**Picking one of the crystals of four elements by its elastic constant C12**

Which of 10 crystals of four elements has an elastic constant C12 of 41.34 GPa, within 3.00 GPa? To find out, I calculated the elastic constant C12 for one candidate at a time. I used PBEsol in the unnamed plane-wave code.

For each candidate, the volume per atom is already known from earlier work. The table shows these values.

| candidate | structure | volume per atom (Å³) |
|---|---|---|
| Ba2ZrTiS6 | Fm-3m | 23.013 |
| LiScRhSb | F-43m | 16.078 |
| Cd2BiSbO6 | R3 | 13.633 |
| BaSrTi2O6 | R3m | 12.249 |
| ZnAg2SnS4 | I-42m | 22.245 |
| AlInSbAs | P3m1 | 28.590 |
| Ba2NbGaO6 | P4/mmm | 13.083 |
| AlInAsP | P3m1 | 24.019 |
| LiYRhSb | F-43m | 17.659 |
| TaNb3CN3 | P3m1 | 13.042 |

Among crystals of four elements, a larger volume per atom mostly goes with a lower elastic constant C12. This is known from earlier results. It helps us choose the next candidate. The search begins with LiYRhSb. Its elastic constant C12 is 79.32 GPa. Since the value is too high, the search moves to a larger volume per atom. The next candidate is Ba2ZrTiS6, with 23.013 Å³. It gives 45.81 GPa. I drew a straight line through the last two results. It meets the target at a volume per atom of roughly 23.727 Å³. AlInAsP is nearest to this, with 24.019 Å³, and gives 48.60 GPa. Against the rule of thumb, AlInAsP moved the result away from the target. This shows that the volume per atom is not all that counts. The search is not finished yet. Since the value is too high, the search moves to a larger volume per atom. The next candidate is AlInSbAs, with 28.590 Å³. It gives 39.52 GPa. The target of 41.34 GPa is met within the tolerance. The search over crystals took four runs.